# Target strain normal to the plane of PdIrSi2 (Pmn2_1): scan in biaxial strain in the (001) plane

For PdIrSi2 (Pmn2_1), the biaxial strain in the (001) plane is varied until the strain normal to the plane is within 0.30 % of −1.22 %. All runs use PBE in VASP. Runs exist for -3, -1.5, +1.5 and +3 % only. Other settings are not covered.

A first calculation at +3 % gives −2.57 %. The current value is too low. Since a crystal that is stretched in a plane usually gets thinner across it, the next setting is −1.5 %, which gives 1.35 %.

A straight line through the last two runs reaches the target at about +1.5 %. The nearest available setting is +1.5 %, which gives −1.30 %. That lies within the tolerance, so no further runs are made.

The runs described above are listed below in the order in which they were made.

```
strain (%),normal strain (%)
3,-2.57
-1.5,1.35
1.5,-1.30
```